At which pressure does the lattice parameter c of Al4Ni (C2/m) come to 6.5196 Å, within 0.0100 Å? Calculations with EAM, run in LAMMPS 22 Jul 2025, are used to find out. Results can only be obtained for 0, 5, 10 and 15 GPa.

Starting at 0 GPa, the result is 6.7453 Å. At this stage the result is too high. It is known that pressure usually shortens the lattice parameters, so the search moved to 5 GPa, which gave 6.6162 Å. A straight line through the last two runs reaches the target at about 8.7 GPa. The nearest available setting is 10 GPa, which gives 6.5265 Å. That is close enough to the target of 6.5196 Å, and the search stops after three runs.